Among 12 crystals that contain lithium, the one with an electronic permittivity of 2.077, within 0.100, is sought. The electronic permittivity is calculated for one candidate at a time, with PBEsol in the unnamed code. Values of band gap from earlier calculations are available for all candidates. They are shown here.

| candidate | structure | band gap (eV) |
|---|---|---|
| Li2SiF6 | P321 | 8.3 |
| Li3Al2GaO6 | Cm | 1.5 |
| NaLi3C2O6 | P-3m1 | 3.3 |
| LiTaO3 | R3c | 3.8 |
| Li2PbF6 | P321 | 3.4 |
| Li2HfF6 | P-31m | 7.6 |
| LiAlO2 | R3m | 2.0 |
| LiNbO3 | R3c | 3.5 |
| Li2SnF6 | P321 | 5.4 |
| Li3As | Fm-3m | 1.2 |
| Na3LiC2O6 | P-6m2 | 3.1 |
| Li2GeF6 | P321 | 6.3 |

Earlier results for crystals that contain lithium show that those with a larger band gap mostly have a lower electronic permittivity. This is used to guide the choice.

The first choice is Li3As, with a result of 8.566.

This is too high. So a crystal with a larger band gap is taken next: Li2HfF6, with 7.6 eV. It gives 2.330.

From a straight line through the last two results, about 7.9 eV is expected for the band gap. Li2SiF6 is nearest among those left, with 8.3 eV. It gives 1.996.

This crystal meets the requirement. The search is finished after three runs.